## Finding a target minimum direct gap among crystals that contain zinc

The question is which of 12 crystals that contain zinc comes within 0.05 eV of a minimum direct gap of 1.89 eV. Calculations with SCAN in GPAW check one candidate at a time. Structure relaxation precedes these calculations and uses PBEsol. The mean atomic mass of every candidate is already known:

| candidate | structure | mean atomic mass (u) |
|---|---|---|
| ZnO | wurtzite | 40.69 |
| MgZn2SeS2 | P3m1 | 49.69 |
| HgZnTe2 | P-4m2 | 130.29 |
| ZnCd3S4 | Pm | 66.36 |
| MgZnO2 | P3m1 | 30.42 |
| ZnGeO2 | Cmc2_1 | 42.50 |
| ZnCdSe2 | P3m1 | 83.93 |
| YZnAgP2 | P3m1 | 64.82 |
| Mg2ZnCdSe4 | Pm | 67.79 |
| MgZnTe2 | P3m1 | 86.22 |
| MgZnSe2 | P3m1 | 61.91 |
| MgZnO2 | Pmn2_1 | 30.42 |

Earlier results on crystals that contain zinc guide the selection. Where the mean atomic mass is higher, the minimum direct gap is mostly smaller.

The candidate MgZnO2 (Pmn2_1) goes first and gives 2.32 eV.

That is too high, so the next candidate has a higher mean atomic mass: MgZn2SeS2, at 49.69 u. It gives 2.35 eV.

The result for MgZn2SeS2 moves away from the target, against the rule of thumb, so the mean atomic mass does not decide everything. Since the value is too high, we choose Mg2ZnCdSe4, whose mean atomic mass is higher at 67.79 u. Its result is 1.91 eV.

The result matches the target of 1.89 eV within the tolerance. This is the crystal the search looks for.